Among 9 crystals that contain zirconium, a crystal with a minimum direct gap of 2.41 eV, within 0.07 eV, was sought. Candidates were calculated one after another using LDA in FLEUR. The crystal structures had been relaxed with rev-vdW-DF2 before these calculations.

Each candidate is listed below with its mean atomic mass, which was known before the search.

\begin{tabular}{lrr}
\hline
candidate & structure & mean atomic mass (u) \\
\hline
ZrSnCl6 & P-31m & 52.83 \\
ZrSn2S6 & P-3m1 & 57.89 \\
ZrSeS & P3m1 & 67.42 \\
ZrSnSe2S2 & P3m1 & 72.00 \\
ZrPbCO & P3m1 & 81.61 \\
ZrGeCl6 & P-31m & 47.07 \\
ZrHfSeS3 & P3m1 & 74.14 \\
ZrSeS & P-3m1 & 67.42 \\
PbZrO3 & P4mm & 69.28 \\
\hline
\end{tabular}

The choice was guided by earlier results for crystals that contain zirconium: in most of them, a higher mean atomic mass came with a smaller minimum direct gap.

The first calculation, for ZrSeS (P-3m1), gave 1.11 eV. To bring the value up toward the target, ZrGeCl6 was taken next for its lower mean atomic mass of 47.07 u. The result was 2.43 eV. This crystal was within the tolerance of the target, and the search ended after two runs.